# HfMo3N4 (P-3m1): steering its mean nearest-neighbour distance with the biaxial strain in the (0001) plane

Calculations with PET-OMAD-S in UPET 0.3.1 are used to find the biaxial strain in the (0001) plane at which the mean nearest-neighbour distance of HfMo3N4 (P-3m1) comes to 2.148 Å, within 0.002 Å. The available runs cover -4.5, -3, -1.5 and 0 % and nothing in between.

The first run, at -4.5 %, gives 2.135 Å. The value so far is too low. Since stretching a crystal usually moves its atoms apart, the next setting to try is -1.5 %, which gives 2.162 Å. A linear estimate based on the last two runs lands at about -3.1 %, so the next run uses -3 %, the nearest available setting. It gives 2.149 Å. With the target reached within the tolerance, no further runs are needed. In total the search took three runs.